**Finding the biaxial strain in the (0001) plane at which TiSe2 (CdI2 type) reaches a target strain normal to the plane**

This workflow looks for the biaxial strain in the (0001) plane that brings the strain normal to the plane of TiSe2 (CdI2 type) to -0.786 %, allowing a deviation of 0.080 %, and answers the question with PBE+D3(BJ) calculations in VASP 6.6.1. Calculations are limited to a fixed set of settings, namely -1.5, -0.75, +0.75 and +1.5 %.

Starting at -1.5 %, the workflow obtains 0.856 %.

The value obtained so far is too high. Because a crystal that is stretched in a plane usually gets thinner across it, the search moves to +0.75 %, which gives -0.381 %.

From the last two points, a linear estimate places the target at roughly +1.49 %. The run at +1.5 %, the closest setting on offer, returns -0.746 %.

This meets the target within the allowed tolerance, and the search ends with three runs in total.